# Finding a target ionisation energy among films with (11-20) faces

In this part I wanted to find out which of 11 films with (11-20) faces has an ionisation energy of 4.73 eV, within 0.05 eV. I calculated the ionisation energy for one candidate at a time with LDA in GPAW 26.7.0. Before these calculations, I had relaxed the crystal structures with r2SCAN. The table below lists the band gap of each candidate, taken from earlier calculations.

```
candidate          crystal structure             film  band gap (eV)
TiSi3C4(11-20)                  P3m1            7.8 Å           0.76
Si2Ge(11-20)                    P3m1  3.9 Å, H-capped           2.16
GaAlAs2(11-20)                  P3m1            8.0 Å           1.48
GeSn2Te2Se(11-20)               P3m1            8.5 Å           0.83
PbTe(11-20)                NiAs type           13.5 Å           0.51
AlGa2Sb2As(11-20)               P3m1            8.5 Å           0.78
AlGa2Sb3(11-20)                 P3m1            8.8 Å           0.72
Zn2BeS3(11-20)                  P3m1            3.7 Å           3.29
MgBe2As2(11-20)                P-3m1           15.1 Å           0.76
Al2AsP(11-20)                    R3m            7.9 Å           1.24
GaAlN2(11-20)                   P3m1            7.9 Å           2.14
```

Among films with (11-20) faces, a larger band gap mostly goes with a higher ionisation energy, according to earlier results. This helped me decide which candidate to try.

1. The search started with Al2AsP(11-20), whose ionisation energy turned out to be 5.72 eV.
2. Because the result was too high, I looked for a smaller band gap and chose PbTe(11-20) at 0.51 eV. I got 4.51 eV.
3. From a linear estimate based on the last two results, the target should lie near a band gap of 0.64 eV. The closest remaining candidate was AlGa2Sb3(11-20), at 0.72 eV, which gave 4.72 eV.

This crystal matches the target of 4.73 eV within the tolerance, which ended my search.